Among 11 crystals of two elements, one with an elastic constant C12 of 21.94 GPa is sought, within 2.00 GPa. The elastic constant C12 comes from rev-vdW-DF2 runs in Quantum ESPRESSO, one candidate after the other. Earlier calculations give the volume per atom of each candidate:

| candidate | volume per atom (Å³) |
|---|---|
| ZrSe2 (CdI2 type) | 25.27 |
| BSb (P-6m2) | 23.05 |
| WSe2 (P6_3/mmc) | 20.63 |
| WSe2 (R3m) | 20.66 |
| BN (P6_3/mmc) | 8.96 |
| PI3 (P6_3) | 38.52 |
| WS2 (P6_3/mmc) | 17.99 |
| MoS2 (P6_3/mmc) | 17.95 |
| WS2 (R3m) | 17.97 |
| AuCl (P4_2/ncm) | 24.88 |
| AuBr (P4_2/ncm) | 27.77 |

Earlier results for crystals of two elements show that those with a larger volume per atom mostly have a lower elastic constant C12. This guides the choice of candidate.

1. The first candidate is WS2 (R3m), with an elastic constant C12 of 54.93 GPa.
2. Too high. Next comes BSb, with a larger volume per atom of 23.05 Å³. Result: 80.23 GPa.
3. BSb breaks the rule of thumb by moving away from the target. The volume per atom is not the only factor. The search continues from here. Since the value is too high, AuBr is tried next for its larger volume per atom of 27.77 Å³. It gives 18.61 GPa.
4. Linear estimate: a volume per atom of about 27.51 Å³. Nearest remaining candidate: ZrSe2, at 25.27 Å³. Result: 22.47 GPa.

A match. Search finished after four runs.